Setting the density of CuSe (Cmcm) by strain along [001] under uniaxial stress

For CuSe (Cmcm), which strain along [001] under uniaxial stress gives a density of 5.801 g/cm³ within 0.005 g/cm³? Calculations with PBE in VASP answer this. Results can be obtained only for 0, +0.75, +1.5 and +2.25 %.

We begin at 0 % and get 5.836 g/cm³. The value so far is too high. Since stretching a crystal usually lowers its density, the next setting is +0.75 %. It gives 5.803 g/cm³. This is within the tolerance. The search ends after two runs.